For CuAsBr4 (C2/m), the pressure is sought that yields a lattice parameter c of 6.625 Å, with a tolerance of 0.008 Å. Answers are obtained from MACE-MPA-0+D3(BJ) calculations carried out with MACE 0.3.16. The set of settings at which runs were possible comprises 0, 0.5, 1 and 1.5 GPa and no others.

A first calculation is made at 0 GPa, giving 6.743 Å. The current value is too high. As pressure usually shortens the lattice parameters, the appropriate next setting is 1 GPa, for which the calculation returned 6.626 Å. With this result inside the tolerance, the search is complete after two runs in total.